# Tuning the volume per atom of WMo2TeO12 (Cm) through the biaxial strain in the (001) plane

For WMo2TeO12 (Cm), we look for the biaxial strain in the (001) plane that brings the volume per atom to 14.28 Å³, allowing a deviation of 0.02 Å³, and we do so by running optB88-vdW calculations in CP2K 2026.2. The only settings at which we can run the calculation are -1.5, -1, -0.5 and 0 %.

We begin at 0 %, where the calculation yields 14.45 Å³.

So far the result is too high. Physics tells us that stretching a crystal usually gives it more volume, and following that hint we move to -0.5 %, where the value comes out at 14.34 Å³.

A linear estimate from the last two runs places the target near -0.77 %. The nearest setting we can use is -1 %, and there the calculation gives 14.24 Å³.

No available setting meets the target of 14.28 Å³. It lies between the results for -1 % and -0.5 %, which are neighbours, but both miss the tolerance. Of these, -1 % comes closest with 14.24 Å³, and linear interpolation places the target at about -0.80 %.